**Searching over the biaxial strain in the (10-10) plane for a wanted strain normal to the plane in ZnCdTeSe (R3m)**

The aim is to find the biaxial strain in the (10-10) plane at which ZnCdTeSe (R3m) has a strain normal to the plane of 2.60 %, to within 0.20 %. The runs use LDA in the unnamed plane-wave code. Calculations can be done at -2.4, -1.2, +1.2 and +2.4 % and at no other setting.

The first run, at +1.2 %, gives -1.21 %. So far the result is too low. We know that a crystal that is stretched in a plane usually gets thinner across it. That points to -1.2 %, which gives 1.26 %. Going by a straight line through the last two results, the target should be near -2.5 %. At -2.4 %, the nearest setting, we get 2.58 %. That matches 2.60 % within the tolerance, so no more runs are needed.